We seek the biaxial strain in the (11-20) plane at which LiNiClO6 (P312) attains an effective electron mass of 2.755 mₑ to within 0.010 mₑ, determining it through PBE calculations in SIESTA. Because runs can be performed only at -1, 0, +1 and +2 %, the discussion that follows is confined to these settings.

The first run, at 0 %, gives 2.668 mₑ.
The first value undershoots, and to learn which way to proceed a run at +2 % is added, which gives 2.779 mₑ.
With the target enclosed by the values at 0 % and +2 %, a run at the intermediate setting +1 % follows, giving 2.729 mₑ.
The search ended without a suitable setting. The target of 2.755 mₑ lies between the results for +1 % and +2 %, which are neighbours among the available settings, but neither falls within the tolerance. The closer of the two is +2 %, with 2.779 mₑ, and a straight line between the two results reaches the target at about +1.5 %.

For reference, the table below lists every run discussed so far, arranged in the sequence in which it was performed.

| strain (%) | electron mass (mₑ) |
|---|---|
| 0 | 2.668 |
| 2 | 2.779 |
| 1 | 2.729 |